## Screening crystals that contain tin for a wanted linear thermal expansion coefficient at 300 K

This search goes through 9 crystals that contain tin to find one with a linear thermal expansion coefficient at 300 K of 9 ×10⁻⁶/K, within 1 ×10⁻⁶/K. The linear thermal expansion coefficient at 300 K is calculated for one candidate at a time, using PET-OMAD-S in UPET 0.3.1. Earlier calculations give the bulk modulus for each candidate:

\begin{tabular}{lr}
\hline
candidate & bulk modulus (GPa) \\
\hline
SnSb (rock salt) & 54.73 \\
MgCuSn (half-Heusler) & 67.48 \\
TiNiSn (half-Heusler) & 125.13 \\
Rb2HgSnTe4 (I-42m) & 16.06 \\
LiZnPtSn (F-43m) & 106.16 \\
Si5Sn (I-4m2) & 76.44 \\
MgAuSn (half-Heusler) & 72.00 \\
Cd2SnS3 (P-3m1) & 70.20 \\
MgAgSn (half-Heusler) & 60.06 \\
\hline
\end{tabular}

Earlier results for crystals that contain tin show that those with a higher bulk modulus mostly have a smaller linear thermal expansion coefficient at 300 K. We use that to pick the next candidate.

Our first calculation is for Cd2SnS3. The result is 23 ×10⁻⁶/K. The result is above the target, so we move to a higher bulk modulus and try TiNiSn, at 125.13 GPa. It gives 9 ×10⁻⁶/K. So this crystal matches within the tolerance, and the search stops here.